For BP (zinc blende), the share of P replaced by As is sought that gives a band gap of 1.51 eV, with a tolerance of 0.04 eV. All runs use GFN1-xTB in tblite. No setting other than 0, 25, 50, 75 and 100 % can be used in the runs.

Run 1, at 75 %, gives 1.43 eV.

The value falls short of the target, and one run does not show which way to go, so 100 % is tried next. It gives 1.25 eV.

Wrong direction, reversed. Next run at 25 %: 1.84 eV.

With the target lying between the results at 25 % and 75 %, a run at 50 % follows, returning 1.61 eV.

Settings 50 % and 75 % are neighbours, and the target of 1.51 eV lies between their results. Neither result is acceptable. The closest is that for 75 %, namely 1.43 eV, and linear interpolation between the two suggests the target would be met at about 64 %.